For TiSi2GeO8 (P3m1) we set out to find the pressure at which its lattice parameter c reaches 8.976 Å, within 0.010 Å, by calculation with rSCAN in VASP. Our runs are restricted to 0, 5, 10, 15 and 20 GPa, which means any answer must come from among these points.

A first run at 0 GPa yielded 9.191 Å. Since pressure usually shortens the lattice parameters, and the value found so far was too high, the search shifted to 5 GPa, where the result was 9.114 Å. Drawing a straight line through the two most recent results puts the target near 14.0 GPa. We therefore chose 15 GPa, which is as close as the settings allow, and found 9.016 Å. From a linear estimate based on the last two runs we expected the target at about 19.1 GPa, so we ran at 20 GPa, the closest setting available, and obtained 8.980 Å. This lies within the tolerance, so the search ended here after four runs.

All of the runs described above appear in the next table, listed in the sequence in which they were made.

```
pressure (GPa),c (Å)
0,9.191
5,9.114
15,9.016
20,8.980
```